Crystals that contain tellurium selected by their formation energy

We ask which of 12 crystals that contain tellurium has a formation energy of −0.4787 eV/atom, within 0.0400 eV/atom. The formation energy is calculated with PBE in Quantum ESPRESSO 7.5, one candidate at a time. Each candidate's mean atomic mass, known beforehand, appears in the table below.

```
candidate    structure  mean atomic mass (u)
BaMgTeSe           R3m                    92
Zn4TeSeS2           Cm                    67
ZnCd3Te2Se2       Cmm2                   102
Hg4Te3S          P-4m2                   152
MnZn5Te4Se2         Cm                    88
LiTi2Te4        spinel                    88
Mg2Zn2TeS3        Pmm2                    50
Mg2Cd2Te3Se       Amm2                    92
CdPb4Te4Se         R3m                   153
YTeF            P4/nmm                    79
KNa3Te2          P-4m2                    61
Cd2TeS           P-4m2                    96
```

The choice of candidates is guided by earlier results for crystals that contain tellurium, in which a higher mean atomic mass usually came with a higher formation energy.

The search starts with Mg2Zn2TeS3, whose formation energy is found to be −0.9571 eV/atom. This is too low, so a crystal with a higher mean atomic mass is chosen next: YTeF, with a mean atomic mass of 79 u. It gives −2.5372 eV/atom. The value for YTeF went away from the target rather than toward it. Clearly the mean atomic mass is not the whole story, and the search continues. Since the value is too low, we move to a crystal with a higher mean atomic mass, namely Hg4Te3S at 152 u. Its result is −0.1245 eV/atom. Being above the target, this result leads us to Cd2TeS, which has a lower mean atomic mass of 96 u. The calculation returns −0.5095 eV/atom. That crystal meets the target within the tolerance, so the search concludes here, having taken four runs.